Which biaxial strain in the (110) plane brings the volume per atom of Ga4AsPN2 (I-42m) to 16.41 Å³, within 0.03 Å³, can be answered with PET-MAD-S 1.6 calculations in UPET 0.3.1, and that is what was done here. We can run the calculation at 0, +1, +2 and +3 % and at no other setting.

The search begins at 0 %, which gives 15.97 Å³.

Because stretching a crystal usually gives it more volume, a result that is too low points toward +2 %. Running that setting gives 16.41 Å³.

That is within the tolerance of the target, so the search stops here.